### A worked example: setting the volume per atom of BaSrZrTiO6 (Pmm2) through the biaxial strain in the (001) plane

Our question concerns BaSrZrTiO6 (Pmm2): for which biaxial strain in the (001) plane is its volume per atom equal to 13.7 Å³, within a tolerance of 0.1 Å³? We answer it by calculation, using the unnamed plane-wave code with r2SCAN. It should be kept in mind that runs are possible at 0, +1.5, +3 and +4.5 % and at no other settings.

We begin at +3 % and obtain 14.2 Å³. The value so far is too high. We know that stretching a crystal usually gives it more volume, so the next setting to try is +1.5 %. It gives 13.9 Å³. Assuming a straight line through the two most recent points, we expect the target at about +0.5 %. The run at 0 %, the nearest available setting, gives 13.6 Å³. The result meets the target of 13.7 Å³ within the tolerance, and no further runs are needed.